### The minimum direct gap of crystals with the rock-salt structure: looking for a target value

Out of 11 crystals with the rock-salt structure, I looked for one with a minimum direct gap of 3.46 eV, within 0.20 eV. Each candidate was calculated in turn using G0W0@PBE in ABINIT. Prior to the calculations reported here, each structure was relaxed with PBEsol.

The following table lists the known mean atomic mass of each candidate.

```
candidate	mean atomic mass (u)
KCl	37.27
MgSe	51.64
AgI	117.39
KBr	59.50
KH	20.05
LiI	66.92
CdS	72.23
KI	83.00
AlN	20.49
BaS	84.70
CsF	75.95
```

Among crystals with the rock-salt structure, previous results show that the minimum direct gap is mostly smaller where the mean atomic mass is higher, so the choice was guided by the mean atomic mass.

1. First, CsF was calculated, and the result is 8.46 eV.
2. The value is above the target, so the next candidate has a higher mean atomic mass. This is AgI (117.39 u), which gives 3.59 eV.

Since this is within the tolerance, the search ended here with the crystal that was being looked for, having needed two runs.